**Matching a required maximum zone-centre phonon frequency without LO shift among crystals of three elements**

Which of 11 crystals of three elements reaches a maximum zone-centre phonon frequency without LO shift of 194 cm⁻¹, within 20 cm⁻¹? Candidates are calculated one after another with MACE-MPA-0 in MACE 0.3.16. The candidates and their volumes per atom, from earlier calculations:

| candidate | structure | volume per atom (Å³) |
|---|---|---|
| ZrWSi | Ima2 | 16.5 |
| TaNb5N6 | P-62m | 10.9 |
| ZrNbO4 | C2/m | 13.9 |
| MgCrF4 | Cmmm | 12.6 |
| NbVN2 | P-3m1 | 9.9 |
| GaIn5As6 | Cm | 28.7 |
| NbWC | P4/nmm | 13.3 |
| InCuPt | half-Heusler | 18.2 |
| TaNbN | P3m1 | 13.4 |
| GeTeSe4 | Cmmm | 27.9 |
| Mn3Ni2Pd2 | R3m | 12.9 |

Among crystals of three elements, a larger volume per atom has mostly gone with a lower maximum zone-centre phonon frequency without LO shift in earlier results. The search uses this to choose candidates.

First run: TaNb5N6, giving 597 cm⁻¹. The value is too high. GeTeSe4, whose volume per atom is larger at 27.9 Å³, gives 164 cm⁻¹. The result is below target. Next is ZrWSi, with a smaller volume per atom of 16.5 Å³, giving 267 cm⁻¹. InCuPt follows, chosen for its larger volume per atom of 18.2 Å³. Result: 193 cm⁻¹. The target is met by InCuPt: 193 cm⁻¹.